Among 8 crystals of two elements, we look for a minimum direct gap of 2.65 eV, give or take 0.07 eV. The candidates are calculated one after another using HSE06 in the unnamed plane-wave code. The crystal structures were relaxed beforehand with PBE+D3(BJ).

For every candidate, the mean atomic mass is already known and listed here.

```
candidate  structure  mean atomic mass (u)
ZrO2       CdI2 type                  41.1
NbCl5           I4/m                  45.0
GaS         P6_3/mmc                  50.9
PbO           P4/nmm                 111.6
HfSe2      CdI2 type                 112.1
HgSe          P3_221                 139.8
WS2         P6_3/mmc                  82.7
HfSe2         P2_1/c                 112.1
```

Earlier results for crystals of two elements show that those with a higher mean atomic mass mostly have a smaller minimum direct gap. We use this to guide the choice.

First up is WS2. Its minimum direct gap is 2.33 eV. Too low. We move to GaS, whose mean atomic mass is lower at 50.9 u, and get 2.65 eV. That lies close enough to 2.65 eV, so this is the crystal the search was meant to find.